This report tracks a search for the biaxial strain in the (001) plane that brings the density of MgZnO2 (P4/mmm) to 5.374 g/cm³ within 0.010 g/cm³, using MS2 in VASP. Calculations can be run at -1.2, 0, +1.2 and +2.4 % and at no other settings.

Starting at 0 % gives 5.299 g/cm³.

It is known that stretching a crystal usually lowers its density. With the value too low, the next setting is −1.2 %, and it gives 5.372 g/cm³.

This is within tolerance of the target, so the search ends.